This search looks for a crystal among 17 films with (100) faces that contain oxygen whose minimum direct gap comes to 1.639 eV, to within 0.100 eV. Each is calculated in turn with PBE in GPAW.

For each candidate, mean nearest-neighbour distance is already known from earlier calculations:

| candidate | crystal structure | film | mean nearest-neighbour distance (Å) |
|---|---|---|---|
| YZnAsO(100) | P4/nmm | 7.9 Å | 2.3092 |
| Nb2O5(100) | C2/m | 19.4 Å | 1.8492 |
| Na6PbO5(100) | I4mm | 11.7 Å | 2.2229 |
| CaLaAlO4(100) | I4mm | 9.3 Å | 2.0347 |
| Mg2Ti3O8(100) | C2/m | 9.7 Å | 1.8886 |
| ZrO2(100) | P4_2/nmc | 3.6 Å | 1.9873 |
| SrTiO3(100) | I4/mcm | 8.3 Å | 2.0145 |
| CuBiSeO(100) | P4/nmm | 4.0 Å | 2.2446 |
| HfGeO4(100) | Cmmm | 13.1 Å | 1.9288 |
| YTaO4(100) | I-4m2 | 4.0 Å | 1.9683 |
| CsNa2BO3(100) | Pmmn | 5.9 Å | 1.8459 |
| GeO2(100) | rutile | 6.7 Å | 1.8717 |
| CdSO4(100) | Pmn2_1 | 13.2 Å | 1.6221 |
| PbSbBrO2(100) | I4mm | 5.9 Å | 2.3587 |
| InBiO3(100) | Pnma | 12.2 Å | 2.1686 |
| SiGeN2O(100) | P2_1 | 9.7 Å | 1.6997 |
| SnO2(100) | rutile | 7.2 Å | 2.0424 |

Among films with (100) faces that contain oxygen, earlier results link a larger mean nearest-neighbour distance to a smaller minimum direct gap in most cases. The search uses this to pick the next candidate.

Run 1, ZrO2(100): 3.717 eV. The result is above target, so YZnAsO(100), with a larger mean nearest-neighbour distance of 2.3092 Å, is next. It gives 0.948 eV. Straight-line estimate for mean nearest-neighbour distance: 2.2289 Å. Of the remaining crystals, Na6PbO5(100) (2.2229 Å) comes closest. Result 0.232 eV. Na6PbO5(100) moves away from the target despite its mean nearest-neighbour distance. The rule of thumb is only rough. Result too low. Next candidate SrTiO3(100), mean nearest-neighbour distance 2.0145 Å, smaller than before. Result 2.398 eV. From a linear estimate, the target lies at a mean nearest-neighbour distance of about 2.0875 Å. SnO2(100) has 2.0424 Å and yields 1.685 eV. The result is close enough to 1.639 eV, so this crystal is the one. Search finished.